### Biaxial strain in the (100) plane required for a target volume per atom in TiTaSiGe (Pmn2_1)

This record addresses the following question: at which biaxial strain in the (100) plane does the volume per atom of TiTaSiGe (Pmn2_1) reach 16.18 Å³, within 0.01 Å³? The answer is determined by calculations with PBE in VASP 6.6.1. The search is restricted to the computed settings, namely -1.5, -1, -0.5 and 0 %.

Starting at -1.5 %, the value obtained is 16.04 Å³. As stretching a crystal usually gives it more volume, and the value obtained so far was too low, the search continued with -0.5 %. The result was 16.14 Å³. A linear estimate from the last two results places the target near -0.10 %. The closest setting, 0 %, gives 16.18 Å³. The search therefore ends, having required three runs in total.